### Finding the pressure that gives MgSiO3 (Cmcm) a desired minimum direct gap

We ask at which pressure the minimum direct gap of MgSiO3 (Cmcm) reaches 13.27 eV, within 0.01 eV, and answer this with LC-ωPBE calculations in VASP 6.6.1. The crystal structures had been relaxed with HSE06 before these calculations. Runs are available at 0, 1.5, 3 and 4.5 GPa and at no other settings.

A first run at 0 GPa returns 13.17 eV. Because the first run was already at a limit of the range and came out too low, the remaining choices all fall on one side. 3 GPa was next in line and produced 13.37 eV. Following a straight line through the two most recent runs, we expect the target around 1.5 GPa. At 1.5 GPa, the nearest available setting, we obtain 13.27 eV. That result lies within the tolerance, and no further runs were needed. The search took three runs in total.

The table below lists all of the runs described above, in the order in which they were carried out.

| pressure (GPa) | minimum direct gap (eV) |
|---|---|
| 0 | 13.17 |
| 3 | 13.37 |
| 1.5 | 13.27 |